### Biaxial strain in the (100) plane required for a target density in Ca4BiPO (I4mm)

The aim was a density of 4.014 g/cm³ for Ca4BiPO (I4mm), with a tolerance of 0.004 g/cm³, reached by varying the biaxial strain in the (100) plane. All runs were done in the unnamed plane-wave code at the PBE level. Runs were available for -0.5, 0, +0.5 and +1 %, and only for these.

Starting at 0 %, the calculation returned 3.986 g/cm³. The result up to this point was too low, and stretching a crystal usually lowers its density. The search accordingly moved to -0.5 %, where the value was 4.016 g/cm³.

The result lay within the tolerance of the target, so no further runs were made. An interpolation between the runs placed exactly 4.014 g/cm³ near -0.467 %.